**Target minimum direct gap for ZnBeS2 (R3m): search over strain along [0001] under uniaxial stress**

This search targets a minimum direct gap of 5.02 eV, within 0.01 eV, for ZnBeS2 (R3m), varying the strain along [0001] under uniaxial stress. All runs use GLLB-SC in GPAW. The crystal structures had been relaxed beforehand with PBEsol. Runs can be performed at 0, +0.5, +1 and +1.5 %, and at no other setting.

Starting at 0 %, the calculation returns 5.13 eV. The first run used the extreme setting at one end of the available range, and its value was already too high. Only settings on one side of it could therefore bring the value down, and the next run used +0.5 %, which gave 5.08 eV. A linear estimate based on the last two runs points to about +1.10 %, and the nearest available setting, +1 %, yields 5.02 eV. This meets the target within the tolerance. In total, three runs were needed.